10 crystals that contain nickel are candidates. Goal: density 11.3 g/cm³ within 0.2 g/cm³. The density of each is computed in turn with PET-OMat-S in UPET.

The mean atomic mass of each candidate is already known:

| candidate | mean atomic mass (u) |
|---|---|
| Ni6PtRu (Pmm2) | 81 |
| Ni2CuSn (Pm-3m) | 75 |
| MnFe7CoNi5 (P4mm) | 57 |
| MgZrInNi2 (Cmmm) | 70 |
| Co3Ni5Si2Ge2 (P3m1) | 56 |
| MnNi9Pt2 (P4/mmm) | 81 |
| La2MnNiS6 (Fm-3m) | 58 |
| ZrVNi4 (C2/m) | 63 |
| MnInNiCu (P4/nmm) | 73 |
| NiH (rock salt) | 30 |

Guide for the choice: in earlier results on crystals that contain nickel, those with a higher mean atomic mass mostly had a higher density.

The search begins with MnFe7CoNi5, which gives 8.5 g/cm³.

Below target. Ni6PtRu, whose mean atomic mass is higher at 81 u, gives 11.3 g/cm³.

This crystal matches the target of 11.3 g/cm³. The search ends after two runs.